This experiment searches 12 crystals that contain caesium for a band gap of 6.063 eV, allowing 0.200 eV either way. Each candidate is calculated separately with rSCAN, using VASP. Before these calculations, the crystal structures had been relaxed with r2SCAN.

Known values of the mean atomic mass for the candidates are as follows.

| candidate | mean atomic mass (u) |
|---|---|
| Cs2PdCl6 (Fm-3m) | 65 |
| Cs2PdI6 (Fm-3m) | 126 |
| CsLiS (P6_3/mmc) | 57 |
| Cs2PdC2 (P-3m1) | 79 |
| Cs4PdPtC4 (P-3m1) | 88 |
| Cs2PdF6 (Fm-3m) | 54 |
| CsLaPb2O6 (P4/mmm) | 78 |
| CsClO3 (Pnma) | 43 |
| CsBi2 (cubic Laves) | 184 |
| CsLaSi2O6 (P4/mmm) | 42 |
| Cs4MnNi3F12 (R-3m) | 50 |
| CsAlF4 (I-4m2) | 39 |

The choice of candidates is guided by a trend seen in earlier results for crystals that contain caesium: where the mean atomic mass is higher, the band gap is mostly smaller.

We start with Cs2PdF6. Its band gap comes out as 2.669 eV. The result lies below the target, which points to a lower mean atomic mass. The next candidate is CsAlF4, with 39 u, and it gives 7.625 eV. The straight line through the two latest results reaches the target at a mean atomic mass near 44 u, so CsClO3, at 43 u the nearest remaining choice, is calculated next. It gives 6.140 eV. That is within the tolerance, so this is the crystal the search was meant to find.